Which of 11 crystals that contain selenium has a maximum atomic spin moment of 1.8 μB, within 0.1 μB? We compute the maximum atomic spin moment one candidate at a time with PBE+D3(BJ) in GPAW.

Below are the volumes per atom of the candidates, as found in earlier calculations.

| candidate | volume per atom (Å³) |
|---|---|
| ReW3Se2S6 (P3m1) | 17.80 |
| VSn3Se4S4 (P-3m1) | 22.41 |
| V2W2SeS7 (Pm) | 17.21 |
| PtReSeS3 (P3m1) | 18.10 |
| ReW3Se4S4 (P-6m2) | 18.60 |
| VSnSe4 (P3m1) | 22.57 |
| VAlSe4 (P2/m) | 20.20 |
| V2Se2S (P-3m1) | 22.66 |
| V2Pt3Se9S (P3m1) | 19.81 |
| VMoSe4 (P2_1/m) | 19.77 |
| VSnSe3S (Pm) | 21.89 |

The choice is guided by earlier results for crystals that contain selenium: where the volume per atom is larger, the maximum atomic spin moment is mostly larger. Starting with ReW3Se4S4, the maximum atomic spin moment comes out as 0.4 μB. Too low. Next is V2Se2S, with the larger volume per atom of 22.66 Å³, giving 1.8 μB. That matches 1.8 μB within tolerance, and this crystal is the one looked for, found after two runs.